Calculations with PBE in GPAW are used to identify the pressure that brings the density of TiTaSiC (R3m) to 8.31 g/cm³, within 0.01 g/cm³. Only the settings 0, 1.5, 3, 4.5 and 6 GPa are accessible to calculation.

An initial calculation at 0 GPa yields 8.18 g/cm³.

It is known that pressure raises the density. As the value at this stage is too low, the search proceeds to 3 GPa, which gives 8.31 g/cm³.

The value falls within the accepted tolerance, which brings the search to an end after two runs.